### Screening crystals of space group R-3m for a wanted value of the formation energy

Which of 14 crystals of space group R-3m has a formation energy of -0.4716 eV/atom, within 0.0700 eV/atom? The formation energy is calculated for one candidate at a time with PBEsol in VASP 6.6.1. The following values of mean nearest-neighbour distance come from earlier calculations on the candidates.

| candidate | mean nearest-neighbour distance (Å) |
|---|---|
| Nb3W | 2.796 |
| Pd3Pb2S2 | 2.501 |
| Li3Fe3PtO8 | 2.038 |
| Lu3N2 | 2.310 |
| InCuSn | 2.716 |
| RuRe | 2.703 |
| GaAlAs2 | 2.634 |
| Hf3V2N5 | 2.151 |
| LiPd | 2.612 |
| CaSnS2 | 2.846 |
| CsMnCl3 | 2.718 |
| Zr2Ti2VN5 | 2.148 |
| PtPbF6 | 2.042 |
| NaAg4Sb2 | 2.856 |

In earlier results for crystals of space group R-3m, those with a larger mean nearest-neighbour distance mostly also had a higher formation energy. This trend is used to decide which candidate to try next.

We start with Zr2Ti2VN5. Its formation energy comes out as -1.7458 eV/atom. The value is too low. We move to a larger mean nearest-neighbour distance and take GaAlAs2 (2.634 Å), which gives -0.1286 eV/atom. Assuming a linear relation through the last two results, the target corresponds to a mean nearest-neighbour distance of about 2.531 Å. The remaining candidate closest to this is Pd3Pb2S2, with a mean nearest-neighbour distance of 2.501 Å, and it yields -0.4445 eV/atom. The result matches the target of -0.4716 eV/atom within the tolerance, and this crystal is the one sought. The search ends after three runs.